**Mean nearest-neighbour distance of MnNiPdPt (Pmmm) as a function of pressure**

The target is a mean nearest-neighbour distance of 2.61 Å for MnNiPdPt (Pmmm), to within 0.01 Å. The setting varied is pressure, and each run uses PBE in VASP. The data cover the settings 0, 4, 8 and 16 GPa and no others.

The first run, at 0 GPa, gives 2.67 Å. Given that pressure usually brings the atoms closer together, and that the present result is too high, the search continues with 8 GPa. The value there is 2.64 Å. Drawing a straight line through the two latest results puts the target near 16.0 GPa. At 16 GPa, the nearest setting, the result is 2.61 Å. Here the result is close enough to 2.61 Å to fall within the tolerance, which ends the search.